The Young's modulus across crystals of space group Pmc2_1 and a match to the target

The question was which of these 11 crystals of space group Pmc2_1 reaches a Young's modulus of 184.5 GPa, give or take 10.0 GPa. I worked through them one by one with PET-MAD-S 1.6 in UPET. For each candidate, the mean nearest-neighbour distance is known from calculations done before:

\begin{tabular}{lr}
\hline
candidate & mean nearest-neighbour distance (Å) \\
\hline
LaTiSi2 & 2.601 \\
GaInAsN & 2.148 \\
ZrTaSi2 & 2.522 \\
ZrSiC2 & 1.958 \\
ZrHfSi2 & 2.571 \\
Cs2HgTeS & 2.917 \\
HfTiSiC & 2.242 \\
Al2PN & 2.031 \\
In2PN & 2.274 \\
Na2SrCdSb2 & 3.092 \\
HfVB2 & 2.077 \\
\hline
\end{tabular}

Earlier results for crystals of space group Pmc2_1 show that those with a larger mean nearest-neighbour distance mostly have a lower Young's modulus, so I used that to guide my choice.

For Cs2HgTeS, my first calculation, I got 14.3 GPa. As the last result was too low, the search moved to a smaller mean nearest-neighbour distance and took In2PN (2.274 Å), giving 103.9 GPa. That was too low. I tried Al2PN next, with a mean nearest-neighbour distance of 2.031 Å, which is smaller, and found 186.1 GPa. So this one fits, and I did not need to look further.